Which strain along [110] under uniaxial stress gives LaAlO3 (cubic perovskite) the uniaxial stress we want?

We want to know at which strain along [110] under uniaxial stress the uniaxial stress of LaAlO3 (cubic perovskite) comes to 4.4 GPa, allowing 1.0 GPa either way. PBE calculations in Quantum ESPRESSO will tell us. The available runs cover -3, -1.5, +1.5 and +3 %, and no other settings.

The calculation at -1.5 % comes out at -5.1 GPa. So far the value is too low. Since more stretching needs more tensile stress, the next run uses +3 %, which gives 9.0 GPa. The linear estimate from the last two runs is about +1.5 %. Of the available settings, +1.5 % is nearest. It gives 4.7 GPa. This is within the tolerance, so the search ends here.